The question considered here is at which biaxial strain in the (001) plane the density of AlGa2InO6 (Cm) reaches 5.46 g/cm³, to within 0.01 g/cm³. It is answered by calculations with PBEsol in VASP 6.6.1. It should be understood that results can be obtained solely at -1.6, -0.8, 0, +0.8 and +1.6 %.

Starting at 0 %, one obtains 5.59 g/cm³.

At this stage the result is too high. It is known that stretching a crystal usually lowers its density, and the search therefore moves to +1.6 %, where the value is 5.46 g/cm³.

This result agrees with the target of 5.46 g/cm³ within the tolerance, and the search ends after two runs.